We search for the share of Ge replaced by Sn that gives SiGe (Cm) a lattice parameter c of 11.295 Å within 0.050 Å. The lattice parameter c is calculated with PBE in SIESTA. Only the settings 0, 33.3, 66.7, 83.3 and 100 % are available for calculation.

Starting at 66.7 %, the result is 11.898 Å.

The value lies too high. To find which way to go, the next run is at 33.3 %, and it gives 11.593 Å.

Drawing a straight line through the last two runs gives about 1 %. At 0 %, the nearest available setting, the result is 11.268 Å.

This result matches the target of 11.295 Å within the tolerance. The search ends here, after three runs.

The runs described above are summarized below in the order in which they were performed.

\begin{tabular}{lr}
\hline
share replaced (\%) & c (Å) \\
\hline
66.7 & 11.898 \\
33.3 & 11.593 \\
0 & 11.268 \\
\hline
\end{tabular}